The target is a band gap of 1.35 eV for W2Mo2Se3S5 (single layer), with a tolerance of 0.01 eV, and the setting to be varied is the strain along the line at right angles to a shortest lattice vector under uniaxial stress. The calculations are done with MS2 in VASP 6.6.1. The crystal structures were not relaxed with the method used for the properties but, in a preceding step, with r2SCAN. It should be kept in mind that the runs are restricted to the settings 0, +1.2, +2.4 and +3.6 %.

As a starting point, a run at 0 % yields 1.65 eV. The search began at one of the two extreme settings, and the value obtained there was too high. This leaves only the settings on a single side as options, and +2.4 % was run next. It gave 1.46 eV. Drawing a straight line through the last two runs places the target near +3.8 %. The closest setting that can be used is +3.6 %, and there the result is 1.35 eV. This is within the tolerance, and the search ends here after three runs.